### Worked exercise: setting the strain normal to the plane of Co4Si3Ge (R3) through the biaxial strain in the (0001) plane

We wanted to find the biaxial strain in the (0001) plane at which the strain normal to the plane of Co4Si3Ge (R3) came to 0.856 %, within 0.080 %, and answered this with r2SCAN calculations in GPAW. Runs could be carried out only at -1, -0.5, +0.5 and +1 %, so the search was restricted to these settings.

The first run, at +0.5 %, gave -0.382 %. At this stage the value was too low. It is known that a crystal that is stretched in a plane usually gets thinner across it. The search therefore continued with -0.5 %, and the result was 0.400 %. A straight line through the last two runs reached the target at about -1.08 %. The nearest available setting was -1 %, which gave 0.818 %. The value was within the tolerance of the target, which ended the search.